**Matching a target minimum direct gap in TiO2 (I4_1/amd) through the thickness of a film with (001) faces**

At what thickness of a film with (001) faces does TiO2 (I4_1/amd) get a minimum direct gap of 1.91 eV, within 0.01 eV? Calculations with PW91 in VASP answer that. All calculations start from structures already relaxed with PBEsol. As for the grid, it covers 7.2, 12, 16.7 and 21.5 Å and nothing in between, since no other settings could be run.

The first run, at 21.5 Å, gives 1.76 eV. With the first run at the end of the range already too low, the search could only move one way. Running 16.7 Å gave 1.77 eV. That moved the right way but not far enough, so the next run is at 12 Å, further on. It gives 1.80 eV. Right direction, not far enough. Going further to 7.2 Å gives 1.91 eV. With that, the target is met within tolerance and no further runs are needed.